### Looking for the biaxial strain in the (001) plane that gives Sc3InN4 (C2/m) the wanted volume per atom

Task: tune the biaxial strain in the (001) plane until Sc3InN4 (C2/m) has a volume per atom of 11.6 Å³, within 0.1 Å³. All runs are SevenNet-0 in SevenNet. The available settings are limited to -1, 0, +1 and +2 %, and the answer must be sought among these.

At 0 % the first run comes out at 11.8 Å³. The value so far is too high. Since stretching a crystal usually gives it more volume, the next run uses -1 %, which gives 11.6 Å³. That is within the tolerance, so the search stops here after two runs.